**Which of the crystals that contain cobalt has the wanted density**

Which of 11 crystals that contain cobalt has a density of 9.856 g/cm³, within 0.300 g/cm³? The density is calculated for one candidate at a time, with PBEsol in VASP 6.6.1.

For every candidate, the mean atomic mass is known in advance:

| candidate | mean atomic mass (u) |
|---|---|
| Ti4FeCoIr2 (R-3m) | 86.34 |
| MnCo3Pt2 (P4/mmm) | 103.65 |
| Co2PdRuSi8 (Pmmm) | 45.84 |
| CoCu3Pt2 (P3m1) | 106.62 |
| CaCoNiGe2 (I-4m2) | 60.59 |
| Al5CoAg (Cm) | 43.10 |
| TiNbAl2Co2Pt2 (Pmmm) | 87.85 |
| TaCoRu2 (P4/mmm) | 110.51 |
| Fe12CoNiPt2 (I4/mmm) | 73.62 |
| CoGe (zinc blende) | 65.78 |
| ZrCoN2 (R-3m) | 44.54 |

The choice is guided by earlier results. In crystals that contain cobalt, a higher mean atomic mass mostly comes with a higher density.

We start with CoCu3Pt2. The result is 13.914 g/cm³. Too high. We move to a lower mean atomic mass and pick Fe12CoNiPt2 (73.62 u). The result is 10.373 g/cm³. Linear estimate: mean atomic mass near 68.80 u. Of the remaining crystals, CoGe is closest (65.78 u). The calculation gives 6.257 g/cm³. Summary of the search: three runs in total, and no crystal found. Judging by the results and the guiding rule, the wanted mean atomic mass lies between 65.78 u and 73.62 u. No untried candidate has a value in this interval. Nearest was Fe12CoNiPt2, with 10.373 g/cm³.